Among 9 molybdenum-doped crystals that contain ruthenium, a crystal with a change in volume per atom of -0.384 % is sought, with a tolerance of 0.040 %. Each candidate is calculated in turn, using MACE-MPA-0 in MACE. The distance to the site's neighbours of each candidate is known from earlier calculations. The following table lists these values.

<table>
<tr><th>candidate</th><th>crystal structure</th><th>defect</th><th>mean distance to neighbours (Å)</th></tr>
<tr><td>Ti4NbRu5</td><td>P4/m</td><td>Mo-doped, cell of 30 atoms</td><td>2.7021</td></tr>
<tr><td>IrRu</td><td>Cm</td><td>Mo-doped, cell of 30 atoms</td><td>2.7268</td></tr>
<tr><td>Ru3Re</td><td>P6_3/mmc</td><td>Mo-doped, cell of 24 atoms</td><td>2.7279</td></tr>
<tr><td>TaRu3</td><td>Cu3Au type</td><td>Mo-doped, cell of 32 atoms</td><td>2.7311</td></tr>
<tr><td>AlRu</td><td>CsCl type</td><td>Mo-doped, cell of 32 atoms</td><td>2.5958</td></tr>
<tr><td>Nb3Ru</td><td>P4/mmm</td><td>Mo-doped, cell of 32 atoms</td><td>2.7734</td></tr>
<tr><td>CoRu2Sn</td><td>Heusler</td><td>Mo-doped, cell of 32 atoms</td><td>2.6557</td></tr>
<tr><td>TaAlRu2</td><td>P4/mmm</td><td>Mo-doped, cell of 32 atoms</td><td>2.6926</td></tr>
<tr><td>VFeRu2</td><td>Heusler</td><td>Mo-doped, cell of 32 atoms</td><td>2.6420</td></tr>
</table>

The choice of candidates rests on earlier results for molybdenum-doped crystals that contain ruthenium. In these, the change in volume per atom is mostly smaller where the distance to the site's neighbours is larger.

The first candidate, Mo-doped AlRu, gives 0.609 %. Since the result lies above the target, a crystal with a larger distance to the site's neighbours is taken next: Mo-doped Ru3Re, at 2.7279 Å, which gives 0.367 %. Since the result is too high, Mo-doped Nb3Ru is chosen next for its larger distance to the site's neighbours of 2.7734 Å. It yields -0.407 %. This value is within the tolerance. The search thus ends after three runs with this crystal.